### Worked exercise: finding the pressure that gives Li3Sb (Fm-3m) a chosen mean nearest-neighbour distance

The task is to find the pressure that brings the mean nearest-neighbour distance of Li3Sb (Fm-3m) to 2.72 Å, within 0.01 Å. Each run is a calculation with PBE in SIESTA 5.4.2. Only the settings 0, 3, 6 and 9 GPa are available for the calculations.

A first calculation at 0 GPa yields 2.85 Å.

We have a value that is too high. It is known that pressure usually brings the atoms closer together. That points the search toward 6 GPa. With 6 GPa we obtain 2.72 Å. This lies within the tolerance, so we are done.